This search covers 9 crystals of two elements, and the aim is an effective hole mass of 0.612 mₑ within 0.020 mₑ. Candidates are calculated one by one with LDA in GPAW. All calculations start from structures previously relaxed with HSE06. Earlier calculations give the band gap of each candidate, as listed below.

| candidate | structure | band gap (eV) |
|---|---|---|
| AlN | rock salt | 4.5 |
| BeSe | zinc blende | 3.7 |
| BeO | P4_2/mnm | 7.2 |
| Sn2Te5 | C2/m | 0.5 |
| SiC | P6_3mc | 2.2 |
| BeSe | NiAs type | 0.3 |
| ZnTe | wurtzite | 1.0 |
| MgTe | wurtzite | 2.2 |
| SiC | zinc blende | 1.3 |

For crystals of two elements, earlier results point to a link: a larger band gap usually comes with a larger effective hole mass. The search uses this as a guide.

1. The first candidate is Sn2Te5, with an effective hole mass of 0.185 mₑ.
2. With the result too low, BeSe (zinc blende) is chosen for its larger band gap of 3.7 eV. It yields 0.340 mₑ.
3. The value lies below the target, so the search turns to a larger band gap and takes AlN, at 4.5 eV. This gives 0.610 mₑ.

Thus the crystal being looked for is found after three runs.